Among 14 crystals that contain gallium, we look for a minimum direct gap of 1.56 eV within 0.10 eV, computing each candidate with revPBE+D3(BJ) in CP2K.

The table below lists the mean nearest-neighbour distance of each candidate from earlier calculations.

```json
[
  {"candidate": "Li2AlGaO4 (C2/m)", "mean nearest-neighbour distance (Å)": 1.97},
  {"candidate": "GaSe (P6_3/mmc)", "mean nearest-neighbour distance (Å)": 2.46},
  {"candidate": "Al2GaInO6 (R3)", "mean nearest-neighbour distance (Å)": 1.91},
  {"candidate": "Ga4InAs5 (I-4m2)", "mean nearest-neighbour distance (Å)": 2.47},
  {"candidate": "Ga2S3 (R-3c)", "mean nearest-neighbour distance (Å)": 2.37},
  {"candidate": "GaN (wurtzite)", "mean nearest-neighbour distance (Å)": 1.96},
  {"candidate": "GaIn3P4 (P-43m)", "mean nearest-neighbour distance (Å)": 2.44},
  {"candidate": "Ga4InAs3P2 (R3m)", "mean nearest-neighbour distance (Å)": 2.41},
  {"candidate": "GaAlN2 (P-4m2)", "mean nearest-neighbour distance (Å)": 1.90},
  {"candidate": "GaInN2 (R3m)", "mean nearest-neighbour distance (Å)": 2.01},
  {"candidate": "GaAlN2 (P4/mmm)", "mean nearest-neighbour distance (Å)": 2.06},
  {"candidate": "GaS (P6_3/mmc)", "mean nearest-neighbour distance (Å)": 2.34},
  {"candidate": "Al6GaSb2As5 (R3m)", "mean nearest-neighbour distance (Å)": 2.46},
  {"candidate": "AlGa6P7 (R3m)", "mean nearest-neighbour distance (Å)": 2.34}
]
```

Among crystals that contain gallium, a larger mean nearest-neighbour distance has mostly gone together with a smaller minimum direct gap in earlier results, and the search makes use of this.

The first candidate is GaAlN2 (P4/mmm), and its minimum direct gap comes out as 2.42 eV. The result lies above the target. We move to a larger mean nearest-neighbour distance and choose GaS (2.34 Å), which yields 1.62 eV. The value meets the target of 1.56 eV within the tolerance, so this crystal is the one we want.